### Controlling the density of Li4CrFe3O8 (P2/m) by biaxial strain in the (001) plane

The question is at which biaxial strain in the (001) plane the density of Li4CrFe3O8 (P2/m) reaches 4.48 g/cm³, within 0.01 g/cm³. Calculations with r2SCAN in VASP answer it. Calculations are available only at -2.4, -1.6, -0.8 and 0 %, so the answer must be chosen from these settings.

A first calculation at 0 % yields 4.34 g/cm³.
The value so far is too low. Since stretching a crystal usually lowers its density, the next run uses -0.8 %, which gives 4.39 g/cm³.
A linear estimate places the target at about -2.24 %. At -2.4 %, the nearest available setting, the result is 4.50 g/cm³.
The target lies between the results at -2.4 % and -0.8 %, so the next run is at -1.6 %, between them. It gives 4.45 g/cm³.
The target of 4.48 g/cm³ falls between the results for the neighbouring settings -2.4 % and -1.6 %, yet both miss it by more than the tolerance. The nearest result is 4.50 g/cm³ for -2.4 %. Linear interpolation places the target at about -2.08 %.